The target is a longitudinal speed of sound of 4.78 km/s, within 0.20 km/s. The candidates are 15 crystals of three elements. Each run uses SevenNet-l3i5 in SevenNet 0.13.0 on one candidate. Earlier calculations give the mean nearest-neighbour distance for every candidate. They are listed below.

```
candidate  structure  mean nearest-neighbour distance (Å)
ThAsTe        P4/nmm                                3.121
Hf3C2N        I4/mmm                                2.294
LaTiGe2         Cmcm                                2.760
KCuCl2        P4/mmm                                2.886
WMo2C3         P-6m2                                2.198
K2CaF4        I4/mmm                                2.329
NaLiSe2     P6_3/mmc                                2.718
SrAlP         P4/nmm                                2.523
MnNiP2         P-3m1                                2.318
Ti2GeO6           C2                                1.784
Ti3NbN4        Pm-3m                                2.155
MnCoNi6         Pmm2                                2.464
Sr4Sb2O       I4/mmm                                2.864
MgCo4Ge        P-6m2                                2.394
ZnCd3F8         Cmmm                                2.147
```

For crystals of three elements, earlier results link mean nearest-neighbour distance and longitudinal speed of sound. A higher value of one mostly comes with a lower value of the other. The choice of candidates follows this.

K2CaF4 is calculated first. It gives 5.17 km/s.

The value is above the target. The next candidate should have a larger mean nearest-neighbour distance. MgCo4Ge has 2.394 Å, and it gives 5.36 km/s.

Contrary to the rule of thumb, MgCo4Ge moved the result away from the target. Other factors besides the mean nearest-neighbour distance play a part. The search goes on from here. Since the result is too high, SrAlP is chosen next for its larger mean nearest-neighbour distance (2.523 Å). Its calculation yields 4.86 km/s.

The tolerance is met. The search ends after three runs.